**PtSnS4 (P-3m1): setting the band gap by biaxial strain in the (0001) plane**

The question is which biaxial strain in the (0001) plane brings the band gap of PtSnS4 (P-3m1) to 0.32 eV, within 0.02 eV. Calculations with LDA in ABINIT 10.8.3 answer it. All crystal structures come from an earlier relaxation with PBE+D3(BJ). The available settings are -1, 0, +1 and +2 %. No others can be run.

The search starts at 0 %. The result is 0.42 eV. The result lies above the target. With one point, the trend is unknown. The next run, at +2 %, gives 0.21 eV. A straight line through the last two results points to roughly +1.0 %. The next run uses +1 %, the nearest setting. It yields 0.31 eV. This is within the tolerance. The search ends.